## Which of the crystals of space group P6_3mc reaches a given maximum zone-centre phonon frequency without LO shift

This section searches 15 crystals of space group P6_3mc for a maximum zone-centre phonon frequency without LO shift of 749.8 cm⁻¹ within 20.0 cm⁻¹. Each candidate is calculated in turn with SevenNet-0 in SevenNet.

The following table shows the mean nearest-neighbour distance of each candidate, taken from earlier calculations.

| candidate | mean nearest-neighbour distance (Å) |
|---|---|
| TiSiO4 | 1.662 |
| TiNbInC | 2.374 |
| CaAlAsO | 2.094 |
| Zn2CuO3 | 1.987 |
| CaGaAsO | 2.141 |
| VMnFe4 | 2.403 |
| ScNbInC | 2.427 |
| CaInAsO | 2.310 |
| AgSnN | 2.384 |
| Sc2SeSO | 2.401 |
| TiSiC2 | 1.923 |
| MnZn4S5 | 2.364 |
| ZrSi2C3 | 1.933 |
| NbSiC2 | 1.934 |
| HfSiC2 | 1.935 |

For crystals of space group P6_3mc, earlier results link a larger mean nearest-neighbour distance to a mostly lower maximum zone-centre phonon frequency without LO shift, and the search relies on this link.

The first candidate is ScNbInC, and its maximum zone-centre phonon frequency without LO shift comes out as 523.1 cm⁻¹. The value falls short of the target, so we move to CaGaAsO, whose mean nearest-neighbour distance of 2.141 Å is smaller. It gives 522.1 cm⁻¹. The result for CaGaAsO goes against the rule of thumb and away from the target, showing that the mean nearest-neighbour distance does not settle the question alone. Since the result is too low, the next candidate has a smaller mean nearest-neighbour distance. We choose TiSiC2 (1.923 Å) and obtain 742.0 cm⁻¹. The value lies within the tolerance, so this is the crystal in question and no further candidates need checking.